### Adjusting shear strain between [100] and [001] to bring Si3C (P-4m2) to a target mean nearest-neighbour distance

Aim of these runs: find the shear strain between [100] and [001] at which the mean nearest-neighbour distance of Si3C (P-4m2) comes to 2.072 Å within 0.001 Å. Method: PBE, program: SIESTA. I can only run the calculations at 0, +2.25, +4.5 and +6.75 %.

The first setting I try is 0 %. Result: 2.079 Å. Result of the first run too high, and that run used the extreme setting at its end of the range. So I can only move one way. +4.5 % gives 2.064 Å. Drawing a straight line through the last two results, I expect the target near +2.1 %. I run the closest setting, +2.25 %, and get 2.072 Å. The result matches the target of 2.072 Å closely enough, so I end the search.